In this example we ask which of 12 films with (010) faces has a density of states near the Fermi level of 0.251 states/eV per atom, within 0.020 states/eV per atom. The density of states near the Fermi level is calculated for one candidate at a time, using PBEsol in CP2K. Earlier calculations have already given the mean nearest-neighbour distance of every candidate. These values are collected in the following table.

| candidate | crystal structure | film | mean nearest-neighbour distance (Å) |
|---|---|---|---|
| VRuO4(010) | Cmmm | 9.9 Å | 1.8700 |
| HfTi2CN2(010) | Immm | 8.8 Å | 2.1024 |
| Si3Ge4Sn2C(010) | Imm2 | 7.9 Å | 2.3437 |
| TaW(010) | Cmme | 4.6 Å | 2.6539 |
| Ru2SiGe(010) | Pmn2_1 | 11.7 Å | 2.4524 |
| PdPtSi2(010) | P2_1/m | 5.3 Å | 2.3903 |
| TiPtSi2(010) | Pmn2_1 | 5.5 Å | 2.4952 |
| SiC3N4(010) | – | 11 Å, Si at the surface | 1.4594 |
| NiP(010) | Pbca | 10.3 Å | 2.2124 |
| LaNiC2(010) | – | 9 Å, C at the surface | 1.8294 |
| CoAgAs4(010) | P2_1/c | 6.0 Å | 2.3070 |
| GaNiIrBi(010) | Pmn2_1 | 10.5 Å | 2.4933 |

To choose among the candidates, we can draw on earlier results for films with (010) faces. In these, crystals with a larger mean nearest-neighbour distance mostly have a higher density of states near the Fermi level. A first calculation is made for LaNiC2(010). The result is 0.421 states/eV per atom. Since the value is too high, the next candidate should have a smaller mean nearest-neighbour distance. We take SiC3N4(010) (1.4594 Å) and find 0.253 states/eV per atom. This crystal therefore meets the target of 0.251 states/eV per atom, and the search is complete. It took two runs.